For B3PN2 (Imm2), the biaxial strain in the (100) plane is sought that gives a volume per atom of 7.956 Å³ to within 0.020 Å³. Each setting is evaluated with AM05 in VASP 6.6.1. Runs can be carried out at 0, +1.2, +2.4 and +3.6 %, and at no other settings.

The first run, at 0 %, gives 7.627 Å³. As the result is too low and stretching a crystal usually gives it more volume, the search moves to +2.4 %. That run gives 7.949 Å³. The result is close enough to the target value of 7.956 Å³, so the search ends after two runs.